This section follows a search among 9 crystals of two elements for an elastic constant C12 of 82.7 GPa, within 3.0 GPa, in which the candidates are calculated one at a time with PBE in VASP 6.6.1.

Previous calculations have already established the mean nearest-neighbour distance of the candidates, and these values are listed here.

```
candidate	structure	mean nearest-neighbour distance (Å)
CaTl	CsCl type	3.3813
LiI	rock salt	3.0086
AgBr	rock salt	2.9191
BaB6	Pm-3m	1.9560
LaSn3	Cu3Au type	3.4082
Al2In	CdI2 type	2.9101
Ti2Al3	R-3m	2.8116
NiCu2	fluorite	2.3785
GeO2	P4_2/mnm	1.9007
```

Earlier results for crystals of two elements show that those with a larger mean nearest-neighbour distance mostly have a lower elastic constant C12. This guides the choice among the candidates.

The search starts with GeO2, and the result is 141.9 GPa. As the last result is too high, we move to Ti2Al3, whose mean nearest-neighbour distance is larger at 2.8116 Å, and obtain 59.2 GPa. The last two results, read as a straight line, place the target at a mean nearest-neighbour distance of about 2.5528 Å. This points to NiCu2, the nearest of the remaining candidates at 2.3785 Å, which gives 112.2 GPa. Taken together, the results so far and the rule that guided the search place the wanted crystal at a mean nearest-neighbour distance between 2.3785 Å and 2.8116 Å. None of the candidates not yet computed falls within that interval, so the search ends here without a match. The closest result was that of Ti2Al3, at 59.2 GPa.